Screening of crystals that contain lead for a chosen value of the formation energy

The aim is to find, among 13 crystals that contain lead, one with a formation energy of -1.2385 eV/atom to within 0.1000 eV/atom. I compute the formation energy for one candidate at a time using MACE-MPA-0 in MACE. The mean atomic mass is already known for every candidate and is listed below.

```
candidate           mean atomic mass (u)
HfPbO4 (P-4m2)                        75
SnPb3C4 (P3m1)                        99
Ba4PbO5 (I4/m)                        84
MoPb2 (P6_422)                       170
LaNbPb2S3O3 (Pmm2)                    79
GeSnPb5C5 (Cm)                       107
Ge2SnPb3C2 (Pmm2)                    114
CdCuPb2O4 (P4/mmm)                    82
Zn4PbS5 (I-4m2)                       63
ScTaPb2O6 (Pmm2)                      74
Ga2HgPb2O6 (R-3m)                     77
Ba2CaPbO (P4/mmm)                    108
SnPbO2 (R3m)                          89
```

For crystals that contain lead, earlier results indicate that the formation energy is mostly higher where the mean atomic mass is higher. This guides my choice. I begin with MoPb2 and find a formation energy of 0.7492 eV/atom. Too high. A crystal with a lower mean atomic mass comes next, namely Ge2SnPb3C2 at 114 u, which gives 0.7919 eV/atom. The value for Ge2SnPb3C2 runs against the expected trend, so I cannot rely on the mean atomic mass alone. With the result above the target, I move to ScTaPb2O6, whose mean atomic mass of 74 u is lower. The calculation gives -2.5129 eV/atom. Drawing a straight line through the two most recent results, I place the target at a mean atomic mass of about 89 u. Among those left, SnPbO2 (89 u) lies nearest and gives -1.1464 eV/atom. The value agrees with -1.2385 eV/atom within the tolerance, so this crystal is the answer to the search.